## Finding the biaxial strain in its plane that gives ReW2MoO8 (single layer) a chosen density of states near the Fermi level

What biaxial strain in its plane brings the density of states near the Fermi level of ReW2MoO8 (single layer) to 0.412 states/eV per atom? We accept anything within 0.007 states/eV per atom and find it with PBEsol calculations in SIESTA. The list of possible settings is short: -0.75, 0, +0.75 and +1.5 %. Nothing outside that list can be run.

We begin at 0 %, which gives 0.364 states/eV per atom.

That is too low, and from one run we can't tell which way to go. So we try +1.5 % as well, which gives 0.274 states/eV per atom.

A straight line through the last two runs reaches the target at about -0.80 %. The nearest setting we can use is -0.75 %, and it gives 0.409 states/eV per atom.

Close enough, so no further runs are needed.